A crystal with the target substitution energy among point defects in crystals that contain zirconium

Among 11 point defects in crystals that contain zirconium, I searched for one whose substitution energy equals 2.5 eV to within 0.2 eV, using PBE calculations in the unnamed plane-wave code, one candidate at a time.

The table below gives the distance to the site's neighbours of every candidate, taken from earlier calculations.

| candidate | crystal structure | defect | mean distance to neighbours (Å) |
|---|---|---|---|
| ZrHf2CN2 | P3m1 | Mo-doped, cell of 24 atoms | 2.3109 |
| ZrHfTi2O8 | Pmm2 | V-doped, cell of 24 atoms | 1.9630 |
| ZrHfC2 | R-3m | Mo-doped, +1% biaxial strain in the (0001) plane, cell of 32 atoms | 2.2842 |
| Ba2SrZr2SnO9 | Cmmm | F-doped, cell of 30 atoms | 2.3354 |
| ZrGeTe | P4/nmm | Se-doped, cell of 24 atoms | 3.2402 |
| Zr2HfTiO8 | Pm | Cu-doped, cell of 48 atoms | 2.1715 |
| Ba2ZrSnO6 | Fm-3m | N-doped, cell of 40 atoms | 2.1250 |
| Zr2Hf2NbN5 | R3m | O-doped, cell of 40 atoms | 2.3728 |
| Zr4WC5 | R-3m | Ta-doped, cell of 40 atoms | 2.2644 |
| Zr3Co2Ni2Si5 | Pmm2 | Ru-doped, cell of 24 atoms | 2.5912 |
| Zr7HfN8 | C2/m | Nb-doped, cell of 32 atoms | 2.3010 |

Among point defects in crystals that contain zirconium, a larger distance to the site's neighbours has mostly gone with a lower substitution energy in earlier results, and I chose candidates accordingly.

For the first candidate, Ru-doped Zr3Co2Ni2Si5, the calculation gives 0.0 eV. Because this is too low, I picked Mo-doped ZrHf2CN2 next, with a smaller distance to the site's neighbours (2.3109 Å). The calculation yields 2.5 eV. The search therefore ends here, with this crystal as the one sought.